**Search among crystals of space group F222 for a given minimum optical phonon frequency**

This section looks among 14 crystals of space group F222 for one whose minimum optical phonon frequency lies within 6.00 cm⁻¹ of 126.69 cm⁻¹. Each candidate was calculated in turn with PET-OMat-S in UPET 0.3.1.

For each candidate, the bulk modulus was already available from earlier calculations. These values are as follows.

```
candidate   bulk modulus (GPa)
TaNbSi4                    177
TiNbSi4                    157
ZnCdBi4                     27
ZrHfSi4                    123
ZnCdAs4                     37
TiVSi2Ge2                  140
TiWSi2Ge2                  168
ScVSi4                     121
VSiGe                      154
ZrTiSi2Ge2                 116
ZrNbSi4                    143
NbWSi4                     187
ZnCdSb4                     30
ZnCdP4                      47
```

For crystals of space group F222, earlier results indicate that the minimum optical phonon frequency is mostly higher where the bulk modulus is higher. I chose the candidates accordingly. I began with TaNbSi4, which gave 150.33 cm⁻¹. To bring the value down, I chose VSiGe, whose bulk modulus is lower at 154 GPa. Its result was 129.24 cm⁻¹. Its value matches the target of 126.69 cm⁻¹ within the tolerance, so this is the crystal I was looking for.